The task is to find, among 11 crystals that contain aluminium, one with an estimated Vickers hardness of 5.6 GPa, within 0.1 GPa. Candidates are calculated one by one with r2SCAN in VASP 6.6.1. The formation energy of every candidate has been calculated before. These values appear in the table.

```
candidate      structure  formation energy (eV/atom)
Al3GaSbAs2P           Pm                       -0.47
AlInSbAs            P3m1                       -0.31
AlSb                Pa-3                       -0.12
InAlSb2              R3m                       -0.23
AlGaIn2Sb2As2       Pmm2                       -0.31
Al4SbAs3           P-43m                       -0.51
Al4GaAs3P2         I-4m2                       -0.62
Al2InSbAs2          P3m1                       -0.38
AlGaIn2Sb4         P-4m2                       -0.23
Al2InP3             Imm2                       -0.62
AlGa2BP2N2            Pm                       -0.48
```

Among crystals that contain aluminium, those with a higher formation energy mostly have a lower estimated Vickers hardness. We use this trend to choose the next candidate.

The search begins with Al4GaAs3P2. The result is 7.4 GPa. Above target. We move to a higher formation energy and calculate AlGa2BP2N2, at -0.48 eV/atom. This gives 13.6 GPa. Contrary to the rule of thumb, AlGa2BP2N2 moved the result away from the target. The formation energy does not account for everything. More candidates follow. Since the result is too high, the next choice is AlSb, with a higher formation energy of -0.12 eV/atom. The calculation gives 5.6 GPa. This crystal meets the target. No further candidates are needed.